**Adjustment of uniaxial strain along x to reach a target energy above the undeformed crystal in Zr (hcp)**

For Zr (hcp), the uniaxial strain along x is sought at which the energy above the undeformed crystal equals 0.9 meV/atom within a tolerance of 0.3 meV/atom. The energy above the undeformed crystal is calculated with r2SCAN using the unnamed plane-wave code. Calculations are available only at +0.5, +1, +1.5, +2, +2.5 and +3 %.

The search begins at +2 %, where the result is 4.1 meV/atom.
Because the energy rises as the crystal is deformed further, a value that is too high points to +1 % as the next setting. This run gives 1.0 meV/atom.
This lies within the tolerance, and no further runs are required.